The aim is to find, among 13 crystals of four elements, one whose volume per atom equals 13.6 Å³ within 0.7 Å³. Candidates are calculated one at a time with MACE-MPA-0+D3(BJ), using MACE. For each candidate, the mean atomic mass is available in advance, as listed below.

\begin{tabular}{lrr}
\hline
candidate & structure & mean atomic mass (u) \\
\hline
Hg3AsSe4I & P6\_3mc & 124.39 \\
La4SeSO12 & C2 & 47.70 \\
ZnCd4HgS6 & Pm & 75.66 \\
SrLi2Nb2O7 & I4/mmm & 33.28 \\
W2TeSe2S & Cm & 114.21 \\
ZrHfSi2O8 & Cmm2 & 37.82 \\
Cs2InAgF6 & Fm-3m & 60.25 \\
Al2GaInN4 & P-42m & 36.82 \\
Na2Bi2SO3 & Imm2 & 68.00 \\
GaInSbAs & Cm & 95.31 \\
KHf2BiO6 & Amm2 & 70.11 \\
Zn2Sn2Sb3P & C2 & 95.55 \\
Ba2SrTi3O9 & P-3m1 & 43.32 \\
\hline
\end{tabular}

Earlier results for crystals of four elements link a higher mean atomic mass to a larger volume per atom in most cases, and the candidates are chosen accordingly.

1. The calculation begins with GaInSbAs and yields 28.7 Å³.
2. The value is too high. We therefore turn to SrLi2Nb2O7, whose mean atomic mass is lower at 33.28 u, and obtain 12.0 Å³.
3. A straight line through the last two results puts the target at a mean atomic mass of about 39.22 u. Of the remaining candidates, ZrHfSi2O8 comes nearest (37.82 u), and it gives 10.1 Å³.
4. The result for ZrHfSi2O8 does not follow the expected trend and moves away from the target. The mean atomic mass is therefore not the sole influence, and further candidates are calculated. Since the result falls short of the target, the next candidate has a higher mean atomic mass. This is Cs2InAgF6 (60.25 u), which gives 19.3 Å³.
5. Linear estimation from the last two results points to a mean atomic mass of about 46.35 u. We take La4SeSO12, whose mean atomic mass of 47.70 u is the closest available, and obtain 14.0 Å³.

This crystal is therefore the one sought, found after five runs.